At which share of Hg replaced by Cd does the density of Hg5Te4S (Imm2) reach 8.131 g/cm³, within 0.100 g/cm³? We answer this with Stillinger-Weber calculations in LAMMPS. Keep in mind that runs exist for 0, 20, 60, 80 and 100 % only.

Our first run is at 60 %. The result is 6.682 g/cm³. We are below the target. To find out which direction helps, we run at 80 % as well, which gives 6.211 g/cm³. The result moved away from the target, so we switch sides and calculate at 20 %. It gives 7.615 g/cm³. The result moved the right way without reaching the target. A run further on, at 0 %, gives 8.090 g/cm³. The result is within the tolerance, and the search is finished after four runs.